This entry records a search for the biaxial strain in the (001) plane that brings the mean nearest-neighbour distance of ScAl2 (cubic Laves) to 2.8315 Å, with a tolerance of 0.0010 Å. Each run uses PBEsol in the unnamed plane-wave code. Calculations are available only at 0, +1.5, +3 and +4.5 %.

A first run at +1.5 % yields 2.8207 Å. At this stage the result is too low. It is known that stretching a crystal usually moves its atoms apart, so the search moved to +4.5 %, which gave 2.8346 Å. The results at +1.5 % and +4.5 % bracket the target. A run at +3 %, which lies between them, gives 2.8276 Å. The search ends without a match. Settings +3 % and +4.5 % are neighbours whose results bracket 2.8315 Å, yet both fall outside the tolerance. Of the two, +4.5 % comes closest at 2.8346 Å. Linear interpolation puts the target at roughly +3.8 %.